Step by step: choosing the biaxial strain in the (010) plane for a wanted density in Ti2SiGe (Pmma)

Our goal was a density of 4.762 g/cm³, within 0.004 g/cm³, for Ti2SiGe (Pmma). The question was which biaxial strain in the (010) plane gave this, and we found out by calculation with SCAN in VASP 6.6.1. We restricted ourselves to -1, 0, +1 and +2 %, because no calculations could be carried out at any other setting.

The first run, at 0 %, gave 4.740 g/cm³.

We were too low at this stage. Since stretching a crystal usually lowers its density, we moved to -1 %, on the side that should correct this. That run gave 4.763 g/cm³. That was close enough, and the search ended here.